For InSb (wurtzite), the biaxial strain in the (11-20) plane is to be found at which the volume per atom comes to 37.041 Å³ ± 0.070 Å³. Each setting is calculated with PET-OMat-S in UPET. Within this protocol, a run can be made at each of 0, +1, +2 and +3 %, and at no setting outside this list.

At 0 %, the starting point, the calculation gives 36.526 Å³. The present result is too low, and stretching a crystal usually gives it more volume. This points to +2 % as the next setting. There the value comes out at 37.498 Å³. The last two runs, joined by a straight line, point to roughly +1.1 %. The closest setting that can be used is +1 %, and it yields 36.998 Å³. The result lies close enough to the target of 37.041 Å³, and the search stops after three runs.